## Crystals of space group P1 screened by Debye temperature

We seek, among 15 crystals of space group P1, one whose Debye temperature is 280.30 K within 10.00 K, calculating the Debye temperature of one candidate at a time with PET-OMat-S in UPET 0.3.1.

Values of volume per atom from earlier calculations are as follows.

```
candidate,volume per atom (Å³)
Fe4Sb3AsS4,16.111
Zn3CdHg2S6,23.209
Zn2HgSe3,23.361
Zn2CdHgS4,23.192
Al8Ag3Au4Pt,17.310
Li4Al2Ga2Te5Se3,27.945
Al3Ga3AsP5,21.304
MgZnGeSnN4,13.021
BeCu2GeTeSe3,22.084
MgZn3Si2Ge2N8,11.213
Cd2GeSnAs4,28.283
Ta3Nb3P4N2,14.481
Co2NiPdSi4,11.861
AlGaBiP,26.697
ZnCdSn2As2P2,26.235
```

Earlier results for crystals of space group P1 show that those with a larger volume per atom mostly have a lower Debye temperature. This guides the choice among the candidates.

1. Starting with MgZnGeSnN4, the Debye temperature comes out as 522.82 K.
2. Since the last result is too high, the next candidate has a larger volume per atom: Zn2CdHgS4, at 23.192 Å³, giving 251.37 K.
3. A straight line through the last two results puts the target at a volume per atom of about 22.108 Å³. Nearest among those left: BeCu2GeTeSe3 (22.084 Å³), which gives 277.50 K.

This crystal is the one sought, and the search ends.